Targeting a given transverse speed of sound within crystals of space group Fm-3m

The search covers 16 crystals of space group Fm-3m, looking for a transverse speed of sound of 4.37 km/s with a tolerance of 0.10 km/s. Each candidate is calculated separately with PBE in the unnamed code. The table below lists the volume per atom of every candidate, taken from earlier calculations.

```
candidate,volume per atom (Å³)
Rb2TaCl6,30.465
Cs2NaMoF6,18.221
Ba2NbRuO6,13.511
ZrZnF6,16.925
BaSrHf2O6,14.597
RuMo3,15.378
Cs2TlMoF6,21.854
Cs2HfCl6,34.585
MnFeCo6,11.090
ZrMnF6,17.926
ZrNiF6,16.466
KYHf2O6,13.961
KLaZr2O6,14.420
K2WCl6,27.839
BaSrTi2O6,12.605
MnFeNi6,11.252
```

For crystals of space group Fm-3m, earlier results link a larger volume per atom with a lower transverse speed of sound in most cases, which indicates where to look next. The search opens with KLaZr2O6, at 4.03 km/s. With the result below the target, the search moves to a smaller volume per atom and takes BaSrTi2O6 (12.605 Å³), which gives 4.43 km/s. This is the crystal that matches 4.37 km/s, found after two runs.